The goal is a lattice parameter a of 4.070 Å for KLaHf2O6 (P4/mmm), within 0.002 Å. We change the pressure and calculate the lattice parameter a with PBEsol, using Quantum ESPRESSO. The available settings are 0, 1.5, 3 and 6 GPa. No other values can be used.

We start at 0 GPa. The result is 4.074 Å. The current value is too high. Because pressure usually shortens the lattice parameters, the next setting is 1.5 GPa. This run gives 4.062 Å. Settings 0 GPa and 1.5 GPa sit next to each other. The target 4.070 Å falls between their results. Neither is close enough. The nearer one is 0 GPa, with 4.074 Å. Drawing a line between them, we reach the target at about 0.5 GPa.